**Finding the strain along [100] under uniaxial stress at which AlInCu2O4 (C2/m) reaches a target mean nearest-neighbour distance**

For AlInCu2O4 (C2/m), the strain along [100] under uniaxial stress is sought at which the mean nearest-neighbour distance comes to 1.893 Å, with a tolerance of 0.001 Å. Each run is a SevenNet-0+D3(BJ) calculation in SevenNet. Calculations are available only at -1, -0.5, 0, +0.5 and +1 %.

Beginning at 0 %, the calculation returns 1.901 Å. So far the value is too high. It is known that stretching a crystal usually moves its atoms apart. The next run accordingly used -0.5 % and obtained 1.897 Å.

A linear estimate from the last two runs places the target near -1.00 %. The closest setting that can be used is -1 %, and it yields 1.893 Å. With this result inside the tolerance, the search is complete.